Among 16 crystals of the CsCl type, which one reaches a volume per atom of 16.630 Å³, within 0.300 Å³? We calculate the volume per atom with rSCAN in GPAW, candidate by candidate. We already know the mean atomic mass of every candidate. It is listed below:

```json
[
  {"candidate": "VRe", "mean atomic mass (u)": 118.6},
  {"candidate": "ZrOs", "mean atomic mass (u)": 140.7},
  {"candidate": "TaW", "mean atomic mass (u)": 182.4},
  {"candidate": "NbAg", "mean atomic mass (u)": 100.4},
  {"candidate": "LuRu", "mean atomic mass (u)": 138.0},
  {"candidate": "GaPd", "mean atomic mass (u)": 88.1},
  {"candidate": "ZrRu", "mean atomic mass (u)": 96.1},
  {"candidate": "TiRu", "mean atomic mass (u)": 74.5},
  {"candidate": "NbMo", "mean atomic mass (u)": 94.4},
  {"candidate": "AlRu", "mean atomic mass (u)": 64.0},
  {"candidate": "LaAg", "mean atomic mass (u)": 123.4},
  {"candidate": "CoSi", "mean atomic mass (u)": 43.5},
  {"candidate": "AlIr", "mean atomic mass (u)": 109.6},
  {"candidate": "MnSi", "mean atomic mass (u)": 41.5},
  {"candidate": "ZnO", "mean atomic mass (u)": 40.7},
  {"candidate": "ZnAu", "mean atomic mass (u)": 131.2}
]
```

Among crystals of the CsCl type, a higher mean atomic mass mostly goes with a larger volume per atom. Earlier results show this. It guides which candidate to try next.

The first candidate is NbAg. Its volume per atom comes out as 17.804 Å³. Above the target, so we move to a lower mean atomic mass. GaPd (88.1 u) yields 14.514 Å³. The linear estimate from the last two results is a mean atomic mass of about 96.0 u. Among the remaining candidates, ZrRu is nearest, with 96.1 u. The result is 17.241 Å³. The result is too high. NbMo has a lower mean atomic mass, namely 94.4 u. It comes out at 16.607 Å³. The target was 16.630 Å³. This crystal meets it, so the search stops here.